**Matching of a target effective electron mass within a set of crystals that contain tin**

An effective electron mass of 0.29 mₑ, within 0.01 mₑ, is sought among 12 crystals that contain tin. For this purpose, the candidates are calculated individually with VASP at the r2SCAN level.

The candidates are listed below together with their band gap, taken from earlier calculations.

| candidate | structure | band gap (eV) |
|---|---|---|
| Ge2SnS5O | P1 | 2.04 |
| Si3Sn | P-4m2 | 0.37 |
| RbSn2Sb3O12 | R-3 | 2.38 |
| GeSnS4 | I-4 | 2.61 |
| K2SnI4BrCl | I4mm | 0.80 |
| SiGeSnN4 | P2_1/m | 2.27 |
| TaAlSn2O6 | Fm-3m | 2.24 |
| Sr3Zr2SnO9 | Cmmm | 4.40 |
| Sr2HfSnO6 | C2/m | 4.93 |
| CaAl2SnO6 | R32 | 1.66 |
| Rb2SnCl6 | Fm-3m | 3.06 |
| Zn4Si3SnP8 | C2 | 1.57 |

Candidates were chosen with reference to earlier results for crystals that contain tin, which show that a larger band gap mostly goes with a larger effective electron mass.

Starting with Si3Sn, a value of 0.26 mₑ is obtained. As the value falls short of the target, a candidate with a larger band gap is chosen, namely K2SnI4BrCl (0.80 eV), which yields 0.29 mₑ. This is within the tolerance of the target, 0.29 mₑ, and this crystal is therefore identified as the one sought. The search ended after two runs.